Let us find the pressure at which Pd2TeSe (P-6m2) reaches a lattice parameter c of 18.40 Å, to within 0.02 Å. We try settings one at a time, calculating each with UPET at the PET-MAD-S 1.6 level. The available settings are limited to 0, 1, 2 and 3 GPa.

Run one is at 0 GPa and yields 18.53 Å. The value so far is too high. Since pressure usually shortens the lattice parameters, the next setting should be 1 GPa. It gives 18.41 Å. That is within the tolerance of the target, so no further runs are needed.